For OsMo3 (Pm-3n), the biaxial strain in the (001) plane is varied until the volume per atom comes to 15.358 Å³, within 0.050 Å³. The calculations use PBEsol in the unnamed code. The available settings are -2.4, -1.2, 0, +1.2 and +2.4 %, and runs at any other setting are not possible.

The search begins at −2.4 %, which gives 14.638 Å³. The result so far is too low, and stretching a crystal usually gives it more volume. This points to 0 %. Result: 15.086 Å³. The last two results, joined by a straight line, reach the target at about +1.5 %. At +1.2 %, the nearest available setting, the result is 15.326 Å³. This matches the target within tolerance. Three runs in total.